**Biaxial strain in the (0001) plane needed to reach a target density of states near the Fermi level in Mg6BiAs3 (R-3m)**

We look for the biaxial strain in the (0001) plane at which the density of states near the Fermi level of Mg6BiAs3 (R-3m) equals 0.17 states/eV per atom, allowing a tolerance of 0.01 states/eV per atom. The answer comes from calculations with PBEsol in GPAW 26.7.0. The data set covers the settings -1.5, -0.75, 0, +0.75 and +1.5 % and no others.

A first calculation at 0 % yields 0.13 states/eV per atom. That lies too low. To learn which way the value moves, a second run is made at +0.75 %. It gives 0.17 states/eV per atom. That result is close enough to the target of 0.17 states/eV per atom, and no further runs are needed.